The question addressed here is what thickness of a film with (111) faces gives Ni (fcc) a density of states near the Fermi level of 1.938 states/eV per atom, within 0.009 states/eV per atom. It is answered by a sequence of PBE calculations in VASP. Calculations are available only at the following settings: 4.1, 8.1, 12.2 and 16.3 Å.

The initial setting is 16.3 Å, and the corresponding result is 1.762 states/eV per atom. At the extreme setting used first, the value was too low. This leaves only the settings on one side to be tried. The run at 12.2 Å gives 1.791 states/eV per atom. The change went the right way but fell short of the target. The setting is therefore moved further, to 8.1 Å, where the result is 1.812 states/eV per atom. The direction of the last step was correct, but its size was too small. Continuing in the same direction, the run at 4.1 Å gives 1.933 states/eV per atom. This lies within the tolerance around the target of 1.938 states/eV per atom, and the search ends after four runs.